**A target surface energy among films with (010) faces that contain molybdenum**

Which of 9 films with (010) faces that contain molybdenum has a surface energy of 3.0 J/m², within 0.1 J/m²? The surface energy is calculated with SevenNet-0 in SevenNet 0.13.0 for one candidate at a time.

Earlier calculations provide the mean nearest-neighbour distance for every candidate, as collected in the following table.

```json
[
  {"candidate": "TaNbW2Mo2(010)", "crystal structure": "Amm2", "film": "4.5 Å", "mean nearest-neighbour distance (Å)": 2.6137},
  {"candidate": "MoGeO4(010)", "crystal structure": "Cmmm", "film": "6.7 Å", "mean nearest-neighbour distance (Å)": 1.8890},
  {"candidate": "WMoSi3Ge(010)", "crystal structure": "Amm2", "film": "4.6 Å", "mean nearest-neighbour distance (Å)": 2.5127},
  {"candidate": "W2MoSi5Ge(010)", "crystal structure": "Cm", "film": "9.1 Å", "mean nearest-neighbour distance (Å)": 2.5425},
  {"candidate": "W5Mo(010)", "crystal structure": "Cmmm", "film": "6.8 Å", "mean nearest-neighbour distance (Å)": 2.7022},
  {"candidate": "VMo2Si5Ge(010)", "crystal structure": "Cm", "film": "6.8 Å", "mean nearest-neighbour distance (Å)": 2.5287},
  {"candidate": "WMo(010)", "crystal structure": "Cmmm", "film": "8.9 Å", "mean nearest-neighbour distance (Å)": 2.6595},
  {"candidate": "TiMo(010)", "crystal structure": "Cmmm", "film": "9.3 Å", "mean nearest-neighbour distance (Å)": 2.6740},
  {"candidate": "IrMoO5(010)", "crystal structure": "Amm2", "film": "9.9 Å", "mean nearest-neighbour distance (Å)": 1.9011}
]
```

Among films with (010) faces that contain molybdenum, a larger mean nearest-neighbour distance has mostly gone with a higher surface energy in earlier results, and this guides the search.

First comes MoGeO4(010), with a surface energy of 0.6 J/m². The value falls short, so the choice falls on a larger mean nearest-neighbour distance: VMo2Si5Ge(010) (2.5287 Å) yields 1.2 J/m². Next, because the value is too low, comes W5Mo(010), whose mean nearest-neighbour distance of 2.7022 Å is larger. Its result is 3.9 J/m². A straight line through the last two results puts the target at a mean nearest-neighbour distance of about 2.6444 Å. Of those left, WMo(010) comes nearest (2.6595 Å), and it gives 3.0 J/m². Since this is within the tolerance of the target value, this crystal is the one that was looked for, found after four runs.